## GeO2 (rutile): minimum direct gap against pressure

Which pressure brings the minimum direct gap of GeO2 (rutile) to 1.813 eV? We accept results within 0.040 eV. Each run is done with the unnamed code at the PBEsol level. Runs can be done at 0, 5, 10 and 15 GPa and nowhere else. Any answer has to come from one of these settings.

Run 1 is at 0 GPa and gives 1.566 eV.
The opening run used one end of the settings. Its value is below what we want. Only the settings on one side can help now. With 5 GPa, the result is 1.817 eV.
The result falls within the tolerance. The search is done, with two runs in total.